For HfMo2N3 (P-6m2), we look for the biaxial strain in the (10-10) plane that brings the volume per atom to 10.55 Å³, allowing a tolerance of 0.03 Å³. Each run is a calculation with PET-OMat-S in UPET 0.3.1. The calculations are limited to a fixed set of settings, namely -1.5, 0, +1.5 and +3 %, and no values in between are available.

A first run at +3 % yields 11.10 Å³.

The value so far is too high. Since stretching a crystal usually gives it more volume, the next setting should lie on the side this indicates, and so we take +1.5 %, which gives 10.90 Å³.

From a linear estimate based on the last two runs, the target should lie near -1.1 %. The run at -1.5 %, as close as the settings allow, gives 10.54 Å³.

That lies within the tolerance of the target, so the search ends here.